Target: a strain normal to the plane of 2.1 % for HfSiO4 (I4_1/amd), with a tolerance of 0.2 %. The setting to vary is the biaxial strain in the (001) plane, and the calculations use PBEsol in the unnamed code. Only the settings -3, -1.5, +1.5 and +3 % are available, so the search is limited to these values.

The search opens with a run at +3 %, which gives -1.6 %. The value so far is too low. Since a crystal that is stretched in a plane usually gets thinner across it, we move to -1.5 %, which gives 1.0 %.

The linear estimate from the last two runs puts the target near -3.4 %. We run at -3 %, the closest setting available, and get 2.2 %. The value lies within the tolerance of the target, so no further runs are needed.